The aim is to find the biaxial strain in the (100) plane at which ZnCdO2 (P4/mmm) has a volume per atom of 11.760 Å³, within 0.020 Å³. The volume per atom is calculated with SCAN in VASP 6.6.1. Calculations are available only at 0, +1.2, +2.4 and +3.6 %.

The search begins at 0 %, with a result of 11.599 Å³. The value so far is too low. Since stretching a crystal usually gives it more volume, the next setting is +2.4 %, which gives 11.885 Å³. Drawing a straight line through the last two results gives about +1.4 % for the target. We use +1.2 %, the nearest available setting, and obtain 11.747 Å³. This run is within the tolerance, and the search concludes after three runs.